At which pressure does the lattice parameter a of Y2TaN3O (Immm) reach 3.80 Å, to within 0.01 Å? Calculations with r2SCAN+D3(BJ) in the unnamed code can answer that. Not every setting is open to calculation. Runs can be carried out at 0, 5, 10 and 15 GPa only.

At 0 GPa, the starting point, the result is 3.87 Å. It is well established that pressure usually shortens the lattice parameters. Given that the current value is too high, 5 GPa is the natural next choice, and it yields 3.84 Å.

A linear estimate puts the target at about 11.7 GPa. With 10 GPa as the closest available setting, the calculation returns 3.82 Å. Going by a straight line through the last two runs, the target should be near 15.0 GPa. The nearest setting, 15 GPa, produces 3.80 Å. This lands close enough to the target of 3.80 Å, and the search stops there.